Exercise: search 11 crystals that contain cobalt for a density of 14.09 g/cm³. The tolerance is 0.30 g/cm³. We calculate one candidate at a time with PET-OMat-S in UPET.

We already have the mean atomic mass for each crystal. It is shown in the table.

```
candidate    structure  mean atomic mass (u)
GdCo3Ni2        P6/mmm                  75.2
Al5Co2Ru3         C2/m                  55.6
CoRuSi4         P4/mmm                  45.4
GaCoW2         Heusler                 124.1
La2MnCoO6        Fm-3m                  48.8
FeCoNi6         P4/mmm                  58.4
AlCoPt2            R3m                 119.0
TaNbCo2Ru2        Imm2                  99.0
Co3NiAu2Sn2       Fmmm                 108.4
FeCo2Si        Heusler                  50.4
Co5Si3Ge2         C2/m                  52.4
```

For crystals that contain cobalt, earlier results link the mean atomic mass to the density. A higher mean atomic mass mostly comes with a higher density. The search follows this trend.

We start with La2MnCoO6. The calculation gives 6.79 g/cm³. The last result lies below the target. We pick AlCoPt2, since its mean atomic mass of 119.0 u is higher. Its result is 13.96 g/cm³. This is within the tolerance. So this crystal is the one we were looking for.